Using PBE in the unnamed plane-wave code, we look for the biaxial strain in the (0001) plane at which the density of TiNbAl2Ru4 (R-3m) equals 8.63 g/cm³ to within 0.01 g/cm³. Only the settings -1, -0.5, 0, +0.5 and +1 % can be computed, and the search is restricted to these values.

The first run, at 0 %, gives 8.60 g/cm³. The result so far is too low, and stretching a crystal usually lowers its density. On that basis the search continues with -0.5 %, which returns 8.65 g/cm³. No setting reaches the target of 8.63 g/cm³ within the tolerance. The neighbouring settings -0.5 % and 0 % give results on either side of it, but neither is close enough. The closest is -0.5 %, with 8.65 g/cm³. A straight line between the two results reaches the target at about -0.30 %.